This example shows how to search for the share of Y replaced by Ti that brings the Young's modulus of YN (rock salt) to 373.49 GPa, within 8.00 GPa. Each run is a PBEsol calculation in VASP. Each calculation has to use one of the settings listed here: 0, 25, 50, 75 and 100 %.

The first run, at 100 %, gives 466.06 GPa.

Our first run sat at one end of the range of settings, and the value it gave was too high. The only way forward is towards the other end, so we try 50 % next and obtain 375.42 GPa.

That falls within the tolerance, and the search is complete.